For PtSnSe4 (single layer), we want the biaxial strain in its plane that gives a band gap of 0.793 eV within 0.006 eV. Calculations with PBEsol in GPAW 26.7.0 settle this. We can run the calculations at 0, +0.5, +1 and +2 %, and at no other settings.

The first run, at +0.5 %, gives 0.819 eV. The result lies too high. A single run shows no direction, so we add one at +1 %, giving 0.852 eV. A straight line through the last two runs reaches the target at about +0.11 %. The nearest available setting is 0 %, which gives 0.789 eV. The result lies within the tolerance, and the search is done after three runs.